Candidates for a target electron affinity among films that contain nitrogen

Objective: identify which of 12 films that contain nitrogen has an electron affinity of 3.120 eV, within 0.090 eV. The electron affinity is calculated with PBEsol in VASP, one candidate at a time.

For each candidate, band gap is already available from earlier calculations:

| candidate | crystal structure | film | band gap (eV) |
|---|---|---|---|
| ScGaN2(11-20) | P3m1 | 10.1 Å | 1.93 |
| BC2N(110) | P222_1 | 7.7 Å | 0.64 |
| GaInSbN(11-20) | P3m1 | 7.8 Å | 0.19 |
| Sc2Ga5In3N10(11-20) | – | 8 Å, Sc at the surface | 1.38 |
| Ga2PN(11-20) | R3m | 5.3 Å | 0.68 |
| GaAl3N4(11-20) | P3m1 | 7.8 Å | 2.38 |
| Al2In2PN3(010) | Cm | 8.8 Å | 0.86 |
| AlGa4P2N3(11-20) | R3m | 5.1 Å | 0.87 |
| MgSiN2(11-20) | R3m | 9.2 Å | 1.57 |
| ScAl3N4(11-20) | P3m1 | 6.4 Å | 2.61 |
| ZnSnN2(11-20) | P3m1 | 6.8 Å | 0.18 |
| MgGeN2(11-20) | R3m | 8.0 Å | 0.72 |

The choice of candidate follows a trend seen in earlier results for films that contain nitrogen. There, a larger band gap mostly comes with a smaller electron affinity. The first candidate is BC2N(110), with an electron affinity of 4.690 eV. Since the value exceeds the target, ScGaN2(11-20) is chosen next for its larger band gap of 1.93 eV. Result: 2.458 eV. From a straight line through the two latest results, the target corresponds to a band gap of about 1.55 eV. The next candidate is MgSiN2(11-20), at 1.57 eV, with a result of 3.173 eV. The target of 3.120 eV is met by this crystal, and the search stops here.